This section determines, by calculation with PET-OMAD-S in UPET, the pressure that gives InN (wurtzite) a volume per atom of 15.366 Å³ to within 0.030 Å³. At settings other than 0, 1.5, 3 and 6 GPa, no runs could be done.

The search begins at 6 GPa, where the result is 14.900 Å³. The current result is too low, and pressure lowers the volume per atom. This fixes the side on which the next setting is chosen. At 1.5 GPa the calculation gives 15.356 Å³. Since this value satisfies the tolerance, the search terminates after two runs.